The aim is to find, among 17 magnesium vacancies, a crystal whose defect formation energy is 4.60 eV within 0.30 eV. Each candidate is calculated in turn with PBEsol in VASP 6.6.1.

Each candidate's outward shift of the neighbours is known from earlier calculations and appears in the following table.

```
candidate   crystal structure                                                                 defect  mean outward shift of neighbours (Å)
Mg3CdO4                 Pm-3m                                           Mg vacancy, cell of 31 atoms                                 0.174
Mg14AgSb                P-6m2                  Mg vacancy (next to 10 Mg and 2 Sb), cell of 31 atoms                                −0.047
Mg4Si3SnN8                P-4                             Mg vacancy (site 3 of 3), cell of 31 atoms                                 0.125
MgMoH2O5                  P-1                                           Mg vacancy, cell of 35 atoms                                 0.001
CaMgC2O6                  R-3                                           Mg vacancy, cell of 39 atoms                                 0.165
MgZnO2                    R3m                                           Mg vacancy, cell of 27 atoms                                 0.213
Mg10InAs                 Amm2                             Mg vacancy (site 3 of 7), cell of 35 atoms                                −0.050
MgAl3                    Cmmm                                           Mg vacancy, cell of 31 atoms                                −0.067
MgGaInO4                  R3m                                           Mg vacancy, cell of 27 atoms                                 0.134
MgCdSn2O6                  R3                                           Mg vacancy, cell of 39 atoms                                 0.121
MgScGaO4                 Imma                                           Mg vacancy, cell of 27 atoms                                 0.154
MgAl2                   P-3m1                                           Mg vacancy, cell of 23 atoms                                −0.022
Mg2HgTe2Se              I-4m2  Mg vacancy, +2.4% biaxial strain in the (001) plane, cell of 29 atoms                                −0.151
MgCdHgSe3                P3m1                                           Mg vacancy, cell of 23 atoms                                −0.141
Mg3B2O6                  Pnnm                             Mg vacancy (site 1 of 2), cell of 43 atoms                                 0.130
Mg2FeH6                 Fm-3m                                           Mg vacancy, cell of 35 atoms                                −0.021
MgTi2NiO6                  R3                                           Mg vacancy, cell of 39 atoms                                 0.112
```

The choice rests on earlier results for magnesium vacancies, in which a larger outward shift of the neighbours mostly comes with a higher defect formation energy.

The search starts with the Mg vacancy in MgTi2NiO6, which gives 6.71 eV. Too high, so the search moves to a smaller outward shift of the neighbours. The Mg vacancy in MgMoH2O5, at 0.001 Å, gives 8.70 eV. Contrary to the rule of thumb, the Mg vacancy in MgMoH2O5 lands further from the target. Outward shift of the neighbours alone does not decide the outcome, and the search continues. Since the value is too high, the Mg vacancy in MgCdHgSe3 follows, with its smaller outward shift of the neighbours of −0.141 Å. The result is 4.51 eV. It is therefore the crystal that was sought, and no further candidates need checking.